The aim was to find the biaxial strain in the (0001) plane that brings the volume per atom of PtMo (WC type) to 14.942 Å³, within a tolerance of 0.040 Å³, on the basis of PBEsol calculations carried out in SIESTA 5.4.2. Runs can be carried out only at -3, -2, -1 and 0 %, with no intermediate settings.

We began at 0 %, which yields 15.024 Å³.

So far the value is too high. It is known that stretching a crystal usually gives it more volume, and the search therefore continues with -1 %, for which we obtain 14.830 Å³.

Between the neighbouring settings -1 % and 0 %, the result passes through the target of 14.942 Å³, yet neither of them lies within the tolerance. The setting 0 % comes closest, giving 15.024 Å³, and a straight line between the two results reaches the target at about -0.4 %.